## Tuning the volume per atom of CsCrP2Se7 (C2) by pressure

To find out which pressure brought the volume per atom of CsCrP2Se7 (C2) to 30.21 Å³ (within 0.20 Å³), I did a series of calculations in GPAW 26.7.0 with PBE. Only the settings 0, 0.5, 1, 1.5 and 2 GPa were available for runs, so I could not check anything in between.

I started at 1.5 GPa, which gave 28.33 Å³. With the result too low, I used the fact that pressure lowers the volume per atom to pick the side of the next step. 0.5 GPa gave 30.23 Å³. With that run inside the tolerance, the search was complete after two runs.